Among 13 point defects in crystals that contain bismuth, a crystal with a change in volume per atom of 0.9 %, within 0.1 %, is sought. Calculations with PBE+D3(BJ) in VASP are carried out for one candidate after another.

The following table lists the candidates together with their distance to the site's neighbours, taken from earlier calculations.

| candidate | crystal structure | defect | mean distance to neighbours (Å) |
|---|---|---|---|
| BiSb3Te2Se4 | Pm | Si-doped, cell of 30 atoms | 2.441 |
| BiTe | P-3m1 | As-doped, cell of 36 atoms | 2.988 |
| Sc2BiSbTe2Se4 | P1 | P-doped, cell of 30 atoms | 2.644 |
| CuBiSCl2 | Cmcm | 25% Zr | 2.670 |
| Bi4I3Br | Cm | Te-doped, cell of 24 atoms | 3.132 |
| YBi2SbS6 | Cm | 16.7% Br | 3.206 |
| Bi6TeSe5 | P3m1 | Cl-doped, cell of 36 atoms | 2.947 |
| TaBiS4 | P-6m2 | Ge-doped, cell of 24 atoms | 2.448 |
| BiSb2Te3 | P3m1 | Cl-doped, cell of 36 atoms | 2.975 |
| Bi4Te3S3 | R3m | Cl-doped, cell of 30 atoms | 3.106 |
| BiSb3Te3S3 | R3m | 16.7% P | 2.676 |
| BiSb3Te5S | R3m | Se-doped, cell of 40 atoms | 2.831 |
| MnBi2Te4 | R-3m | I-doped, cell of 28 atoms | 3.004 |

The choice was guided by earlier results for point defects in crystals that contain bismuth, in which the change in volume per atom is mostly larger where the distance to the site's neighbours is larger. For the first candidate, YBi2SbS6 with 16.7% Br, a value of 5.8 % is found. The last value lies above the target. Moving to a smaller distance to the site's neighbours, BiSb3Te3S3 with 16.7% P (2.676 Å) is calculated, and −4.0 % is obtained. The straight line through the two latest results indicates a distance to the site's neighbours of about 2.941 Å. Among those left, Cl-doped Bi6TeSe5, at 2.947 Å, is nearest. It yields 0.6 %. A straight line through the last two results puts the target at a distance to the site's neighbours of about 2.965 Å. Of the remaining candidates, Cl-doped BiSb2Te3 comes closest (2.975 Å), and it gives −0.1 %. The result for Cl-doped BiSb2Te3 does not follow the rule of thumb and lies further from the target. Other factors besides the distance to the site's neighbours evidently play a part. The search continues. Since the value is too low, a candidate with a larger distance to the site's neighbours is chosen. Cl-doped Bi4Te3S3 (3.106 Å) gives 0.9 %. The target of 0.9 % is matched within the tolerance by this crystal, and the search was closed after five runs.